Which biaxial strain in the (0001) plane gives NbMoS4 (P-6m2) the wanted density

PBE+D3(BJ) calculations in the unnamed plane-wave code are used to find the biaxial strain in the (0001) plane that gives NbMoS4 (P-6m2) a density of 4.793 g/cm³. A result within 0.010 g/cm³ counts as a match. Calculations can be run at 0, +1, +2 and +3 % and at no other settings.

The first calculation is done at +3 %. It gives 4.633 g/cm³. A value that is too low calls for a change of setting. It is known that stretching a crystal usually lowers its density. This points to +2 %. With +2 %, the value is 4.713 g/cm³. By a straight line through the last two results, the target lies at about +1.0 %. +1 % is the nearest setting that can be used. It gives 4.796 g/cm³. The search ends here, after three runs. The result is within the tolerance.